Which of 12 crystals of space group R3m has a density of states near the Fermi level of 0.134 states/eV per atom, within 0.020 states/eV per atom? To find out, the density of states near the Fermi level was calculated for one candidate after another with PBEsol in VASP.

Values of the volume per atom from earlier calculations are available for all the candidates and are listed in the table.

| candidate | volume per atom (Å³) |
|---|---|
| Li4In2CoAu | 15.40 |
| AlAuS2 | 21.53 |
| GePbAs2 | 27.59 |
| Si4Ge5Sn | 22.56 |
| CrCdTeSe | 27.98 |
| TiAl2Cu | 14.86 |
| HfTiC | 14.36 |
| CoAuSi2As2 | 16.53 |
| Ni3Cu3Sn2 | 13.09 |
| GaIn3Sb2P2 | 28.33 |
| Fe2Co2Pt | 12.02 |
| AuSbAsI | 26.21 |

The choice of candidates was guided by earlier results for crystals of space group R3m, in which a larger volume per atom is mostly accompanied by a lower density of states near the Fermi level. First, Ni3Cu3Sn2 was calculated, and the result is 0.453 states/eV per atom. Since the result is too high, I moved to AlAuS2, whose volume per atom is larger at 21.53 Å³, and this gives 0.147 states/eV per atom. AlAuS2 comes out at 0.147 states/eV per atom, which meets the target of 0.134 states/eV per atom, so two runs were enough.